**The volume per atom of crystals that contain sulfur: a screening for a specified value**

The question is which of 12 crystals that contain sulfur has a volume per atom of 22.0 Å³, within 0.4 Å³. The volume per atom is calculated for one candidate at a time with AM05 in SIESTA 5.4.2. For all candidates, the mean atomic mass is available beforehand, as listed below.

```
candidate,structure,mean atomic mass (u)
Zn6Se5S,P3m1,68
CdS,zinc blende,72
YS,rock salt,60
SnPb2Se2S,Immm,121
ZnHg4Se3S2,Imm2,117
Zn2TeS,P-4m2,73
Mg3ZnS4,P4/mmm,33
Sr2ZrHfS2O4,I4/m,57
Li2CS3,P6_3/mcm,20
Cd2SnTeS2,Imm2,89
Bi2P2Te2S,P2/m,110
ZnCd2HgSe2S2,R3m,89
```

In earlier results for crystals that contain sulfur, the volumes per atom and mean atomic masses mostly rise together: a higher mean atomic mass goes with a larger volume per atom. The search draws on this.

The first candidate is ZnHg4Se3S2, with a calculated volume per atom of 26.6 Å³. The result lies above the target. Moving to a lower mean atomic mass, the next candidate is Cd2SnTeS2 (89 u), which gives 23.7 Å³. Joining the last two results by a straight line places the target near a mean atomic mass of 73 u. Among the candidates left, Zn2TeS (73 u) is the closest, and its calculation yields 23.4 Å³. This is above the target, so a crystal with a lower mean atomic mass is taken next. The choice is YS, whose mean atomic mass is 60 u, and it gives 20.4 Å³. A linear estimate through the last two points indicates a mean atomic mass of about 67 u for the target. The remaining candidate nearest to this is Zn6Se5S, at 68 u, which gives 22.0 Å³. This lies within the tolerance, and the crystal is accordingly the one being looked for.